**Finding the biaxial strain in the (110) plane that gives TiN (rock salt) a chosen Fermi velocity**

We want the Fermi velocity of TiN (rock salt) to come to 6.894 ×10⁵ m/s, within 0.020 ×10⁵ m/s, and ask which biaxial strain in the (110) plane achieves this. The answer comes from PBE calculations in VASP 6.6.1. Only the settings -1.5, -0.75, 0, +0.75 and +1.5 % are open to calculation, and no values in between can be tried.

Starting at 0 %, we find 6.998 ×10⁵ m/s. This is too high, and a single run does not tell us which way to go. A second run at -1.5 % gives 7.112 ×10⁵ m/s. A linear estimate from the last two runs puts the target near +1.37 %. The nearest setting we can use is +1.5 %, and it gives 6.775 ×10⁵ m/s. A straight line through the last two runs reaches the target at about +0.44 %. The nearest setting available is +0.75 %, which gives 6.886 ×10⁵ m/s. This result lies within the tolerance, which completes the search.